The density of VCrMo2N4 (P-3m1) should come to 8.209 g/cm³, within 0.020 g/cm³. I search over the biaxial strain in the (0001) plane, with SevenNet-0 in SevenNet. The available settings are -3.6, -2.4, -1.2 and 0 %, and nothing in between.

The first run, at 0 %, gives 7.768 g/cm³.

Current result: too low. Because stretching a crystal usually lowers its density, the next setting is −1.2 %. It gives 7.905 g/cm³.

A linear estimate gives about −3.9 %. I take −3.6 %, the nearest setting, and get 8.215 g/cm³.

This result is within the tolerance, so no further runs are needed.

All runs described above are listed below in the order I made them.

| strain (%) | density (g/cm³) |
|---|---|
| 0 | 7.768 |
| −1.2 | 7.905 |
| −3.6 | 8.215 |